The question was which biaxial strain in the (001) plane gave SrZrO3 (Imma) a mean nearest-neighbour distance of 2.175 Å, within 0.001 Å. It was answered with calculations using PBE in GPAW. The workflow allowed runs at -2.4, -1.6, -0.8 and 0 % and at no other settings.

A first calculation was made at 0 %. The result was 2.188 Å. Because stretching a crystal usually moves its atoms apart, a result that was too high indicated which side to search next. The workflow ran -0.8 % and obtained 2.182 Å.

A linear estimate from the last two runs put the target at about -1.73 %, so the next run was made at the nearest available setting, -1.6 %. It gave 2.175 Å. This value was accepted as within the tolerance, which ended the search.